For BAs (zinc blende), the strain along [001] under uniaxial stress is varied until the calculated band gap equals 1.21 eV within 0.01 eV. All runs use GFN1-xTB in tblite. Calculations are available only at the settings 0, +0.8, +1.6 and +2.4 %.

Starting at 0 %, the calculation produces 1.25 eV.

First run: extreme setting, value too high. Only the settings on one side remain, so +0.8 % comes next. Result: 1.21 eV.

That result is within the tolerance, and the search is complete after two runs.